### A search of crystals of four elements by formation energy

The goal is to find which of 11 crystals of four elements has a formation energy of -2.102 eV/atom, within 0.050 eV/atom. The formation energy is calculated with PBE in SIESTA, one candidate at a time.

We begin with known values. The following table gives the mean nearest-neighbour distance of each candidate from earlier calculations.

```
candidate   structure  mean nearest-neighbour distance (Å)
HfGaP2F         P-6m2                                 2.37
TiTaNb2Re4       P2/m                                 2.72
AlGaIn2Se6         R3                                 2.60
Ba3CaP2O       P4/mmm                                 2.73
Rb2Cd8AsP5       P2/m                                 2.75
V2MnCdO7           C2                                 1.81
NiPdSiGe       Pmc2_1                                 2.39
TiTa2Co8Ir         Cm                                 2.55
MgZnGeO3         P3m1                                 2.04
Na6LiAuS4        C2/m                                 2.57
ZrHf2RuN4        Pmmm                                 2.23
```

The choice of candidate follows earlier results. For crystals of four elements, the mean nearest-neighbour distance and the formation energy mostly rise together.

The search begins with Ba3CaP2O. Its formation energy is -1.363 eV/atom.

The value lies above the target. A crystal with a smaller mean nearest-neighbour distance is therefore next. This is HfGaP2F, at 2.37 Å. The result is -1.037 eV/atom.

For HfGaP2F, the value went further from the target. This does not fit the rule of thumb. The mean nearest-neighbour distance alone does not decide the result. I continued the search. Since the value is too high, the search moves to a smaller mean nearest-neighbour distance. The next candidate is V2MnCdO7, with 1.81 Å. It gives -2.114 eV/atom.

V2MnCdO7 gives -2.114 eV/atom, which is close enough to -2.102 eV/atom. The whole search used three runs.